The aim is the biaxial strain in the (001) plane at which the mean nearest-neighbour distance of Pd2SiGe (Pmn2_1) comes to 2.4978 Å, within 0.0006 Å. The runs use MACE-MPA-0 in MACE. No setting other than -0.75, 0, +0.75 and +1.5 % can be run.

The search starts at 0 %, which gives 2.4936 Å.
It is known that stretching a crystal usually moves its atoms apart. The value so far is too low, so the search continues with +1.5 %, which yields 2.4993 Å.
The target sits between the runs at 0 % and +1.5 %. The run at +0.75 % in between gives 2.4964 Å.
The settings +0.75 % and +1.5 % are neighbours, and the target of 2.4978 Å falls between their results. Neither is within tolerance. The best available is +0.75 %, with 2.4964 Å. Interpolation between the two suggests about +1.11 %.

All runs described above are listed below in the order they were made.

```
strain (%)  mean nearest-neighbour distance (Å)
0                                        2.4936
1.5                                      2.4993
0.75                                     2.4964
```